The question is which strain along [001] under uniaxial stress gives BaCaTi2O6 (P4/mmm) a mean nearest-neighbour distance of 2.100 Å, with a tolerance of 0.001 Å. PET-OMAD-S calculations in UPET 0.3.1 settle it. The available settings are -2, -1, 0, +1 and +2 %. No other setting can be run.

Starting at +2 %, the result is 2.117 Å. It is known that stretching a crystal usually moves its atoms apart. Because the current value is too high, the next run used +1 % and obtained 2.115 Å. That moved toward the target without reaching it, so the search goes on to 0 %, which gives 2.112 Å. The last step went the right way but not far enough, so -1 % comes next. It gives 2.106 Å. A straight line through the last two runs reaches the target at about -2.0 %. The nearest available setting, -2 %, gives 2.099 Å. That result is within the tolerance, and the search stops after five runs.